## Which thickness of a film with (110) faces brings Al2CoRu (P4/mmm) to the desired density of states near the Fermi level

At which thickness of a film with (110) faces does the density of states near the Fermi level of Al2CoRu (P4/mmm) reach 1.44 states/eV per atom, within 0.03 states/eV per atom? To answer this I ran calculations with PBEsol in the unnamed plane-wave code. Runs are possible only at the following settings: 4.1, 6.2, 8.2 and 10.3 Å.

At 10.3 Å, the first calculation gave 0.81 states/eV per atom. 8.2 Å was tried next, because the first run, made at the end of the range of settings, gave a value that was too low and left candidates on one side only. It gave 0.95 states/eV per atom. The value moved toward the target without reaching it. Continuing in the same direction, the run at 6.2 Å gave 1.09 states/eV per atom. Since the last step helped but did not go far enough, I continued to 4.1 Å, which gave 1.46 states/eV per atom. With this result the target is met within the tolerance, after four runs.